This search looked among 9 crystals that contain lanthanum for one with a volume per atom of 11.981 Å³, within 0.300 Å³, calculating one candidate after another with WC in SIESTA.

Known values of the mean atomic mass for the candidates were as follows:

| candidate | structure | mean atomic mass (u) |
|---|---|---|
| Ba2LaSbO6 | C2/m | 63.13 |
| Ba2LaAsO6 | Fm-3m | 58.45 |
| LaAsO4 | I4_1/a | 46.30 |
| KLaTi2O6 | Amm2 | 36.97 |
| LaMnO3 | cubic perovskite | 48.37 |
| LaAgO2 | P6_3/mmc | 69.69 |
| LaVO4 | I4_1/amd | 42.31 |
| La2Sb | I4/mmm | 133.19 |
| Ba2LaPO6 | Fm-3m | 54.05 |

Previous results for crystals that contain lanthanum indicated that the volume per atom mostly rose with the mean atomic mass, those with a higher mean atomic mass having a larger volume per atom. The search followed this.

The search began with Ba2LaAsO6, which gave 14.896 Å³.

The result was too high. Next came LaAsO4, with a lower mean atomic mass of 46.30 u, which gave 13.291 Å³.

This was too high, so a crystal with a lower mean atomic mass came next: LaVO4, whose mean atomic mass was 42.31 u. It gave 15.102 Å³.

Against the rule of thumb, LaVO4 took the result further from the target. The mean atomic mass was clearly not the only factor, and the search continued. Being too high, the result pointed to a lower mean atomic mass. KLaTi2O6 (36.97 u) was calculated next and gave 11.844 Å³.

This one fell within the tolerance and was taken as the result of the search for 11.981 Å³.